### Thickness of a film with (010) faces needed for a chosen mean nearest-neighbour distance in HfTiN (Cmmm)

This search finds the thickness of a film with (010) faces for which the mean nearest-neighbour distance of HfTiN (Cmmm) equals 2.1145 Å within 0.0006 Å. Calculations: PBEsol, VASP 6.6.1. The search is limited to 3.7, 7.5, 11.2 and 14.9 Å. Runs at other settings are not possible.

We start at 3.7 Å. The result is 2.0824 Å.
The first run used an end setting and gave a value that was too low. Only settings on one side remain. The next is 7.5 Å, which gives 2.1058 Å.
Still short of the target. We go on to 14.9 Å, which gives 2.1142 Å.
That is close enough to 2.1145 Å. The search stops after three runs.